**Dependence of the lattice parameter c of LuAgPF (R3m) on pressure**

We determine the pressure at which the lattice parameter c of LuAgPF (R3m) reaches 13.67 Å, within 0.03 Å, using SevenNet-l3i5+D3(BJ) calculations in SevenNet 0.13.0. Calculations are available only at 0, 2, 4 and 8 GPa.

At 2 GPa, the first calculation yields 13.53 Å. It is known that pressure usually shortens the lattice parameters. As the result was too low, the search moved to 0 GPa and obtained 13.68 Å. This value falls within the tolerance, and no further runs are needed.